Among 14 crystals of space group Cm, one with a minimum direct gap of 5.26 eV is sought, within 0.20 eV. The minimum direct gap comes from HSE06@PBE runs in GPAW, one candidate after the other. Before these calculations, each structure was relaxed with LDA.

The table lists the known mean atomic mass for each candidate.

| candidate | mean atomic mass (u) |
|---|---|
| Ta2O5 | 63.13 |
| In2IBr | 109.11 |
| In2Cd3SnO8 | 58.11 |
| Zn5CdO6 | 44.61 |
| Bi3SbTe5Se | 146.57 |
| AlGa2InP4 | 50.64 |
| MgZnO2 | 30.42 |
| AlGa2InAs4 | 72.62 |
| SiGeN2O | 28.95 |
| AlGa2InSb4 | 96.04 |
| GaInSe3 | 84.29 |
| Al2Ga3InN6 | 38.50 |
| Cd2HgSeS2 | 94.75 |
| Mg5CdO6 | 27.49 |

The choice is guided by earlier results for crystals of space group Cm: where the mean atomic mass is higher, the minimum direct gap is mostly smaller. The search starts with Cd2HgSeS2, which gives 1.28 eV. The result falls short of the target, so a crystal with a lower mean atomic mass follows. SiGeN2O, with 28.95 u, gives 5.34 eV. This is the crystal that was looked for, so the search ends.